**Crystals of space group Amm2 that contain aluminium: identification of a crystal with a specified Drude plasma energy**

Target: Drude plasma energy of 4.482 eV, within 0.080 eV, among 8 crystals of space group Amm2 that contain aluminium. Method PBEsol, program unnamed, one candidate per run.

For reference, the volume per atom of each candidate, known from previous calculations, is tabulated here.

\begin{tabular}{lr}
\hline
candidate & volume per atom (Å³) \\
\hline
Al3CoNiCu & 12.289 \\
TiAl4Mo & 15.156 \\
La2AlSi & 26.333 \\
Al3NiCuRh & 13.004 \\
TiNbAl4 & 15.704 \\
Al3NiCuPt & 13.265 \\
Al3NiCuRu & 12.982 \\
TiTaAl4 & 15.659 \\
\hline
\end{tabular}

Earlier results for crystals of space group Amm2 that contain aluminium show that those with a larger volume per atom mostly have a lower Drude plasma energy. This trend, which holds for crystals of space group Amm2 that contain aluminium, was used to guide the choice. Al3CoNiCu is calculated first: 5.099 eV. Since the result is too high, TiTaAl4 follows, its volume per atom being larger at 15.659 Å³. It gives 4.445 eV. This crystal is the one sought, and the search ends here.